Search over thickness of a film with (11-20) faces for a chosen density of states near the Fermi level in VN (WC type)

The density of states near the Fermi level of VN (WC type) is to be brought to 1.026 states/eV per atom, within 0.020 states/eV per atom, by adjusting the thickness of a film with (11-20) faces. Each setting is calculated with PBE using VASP 6.6.1. All crystal structures were relaxed beforehand with PBEsol. Calculations are available only at the following settings: 4.1, 5.4, 6.8 and 8.1 Å.

The search begins at 5.4 Å, which gives 0.768 states/eV per atom. This is too low, and one run does not show which way to move, so a second run is made at 6.8 Å. It gives 0.664 states/eV per atom.

The step went the wrong way. A run on the other side, at 4.1 Å, yields 1.016 states/eV per atom. The result agrees with the target of 1.026 states/eV per atom within the tolerance, so the search stops here.